## Crystals that contain tin with a chosen volume per atom

Target: a volume per atom of 17.57 Å³, within 0.30 Å³. Candidates: 11 crystals that contain tin. Method: PBE in VASP, one calculation at a time. For each candidate the mean atomic mass is available in advance:

```
candidate   structure  mean atomic mass (u)
GaIn10Sn           C2                 111.4
Cd2Sn2TeS3       Pmmm                  85.8
AlSn             R-3m                  72.8
SiGeSnO6           P2                  35.0
NdCo2SnPb      P4/nmm                 117.6
Zr2GeSn2C3       Cmm2                  66.1
Si3Sn              C2                  50.7
Li4Mg2SnPb       R-3m                  50.3
ZrHfSn2Se8       C2/m                  94.9
BaHfInSn2        Cmmm                 133.6
Pr2Ni3Sn6        I4mm                 106.4
```

In crystals that contain tin, the volume per atom is mostly larger where the mean atomic mass is higher. Earlier results show this, and we use it to choose.

ZrHfSn2Se8 is calculated first. It gives 27.60 Å³. Too high. Next comes a crystal with a lower mean atomic mass, SiGeSnO6 (35.0 u). Result: 17.65 Å³. The result is within the tolerance. The search ends with this crystal.